Worked exercise: using PET-OMat-S in UPET 0.3.1, determine the share of Ge replaced by Sn for which the in-plane Young's modulus of GeC (single layer) equals 101.94 N/m to within 3.00 N/m. Only the settings 0, 25, 50, 75 and 100 % can be computed. Intermediate values are not available.

The first run, at 0 %, gives 143.34 N/m.
The opening run, at an extreme setting, gave too high a value. That leaves settings on a single side. Next is 50 %, with a result of 114.73 N/m.
From a linear estimate, about 72 % should hit the target. The closest available setting is 75 %, and its result is 103.33 N/m.
This meets the target of 101.94 N/m within the tolerance, and the search ends after three runs.